Using VASP 6.6.1 with HSE06+D3, we locate the pressure at which H5C9SClO (P-1) reaches a lattice parameter b of 8.3955 Å to within 0.0300 Å. The available settings are limited to 0, 2, 4 and 8 GPa.

The first run, at 0 GPa, gives 8.8323 Å.
So far the result is too high. From physics, pressure usually shortens the lattice parameters. This points to 4 GPa, and the run gives 8.4045 Å.
This meets the target: at 4 GPa, the value is 8.4045 Å, after two runs in total.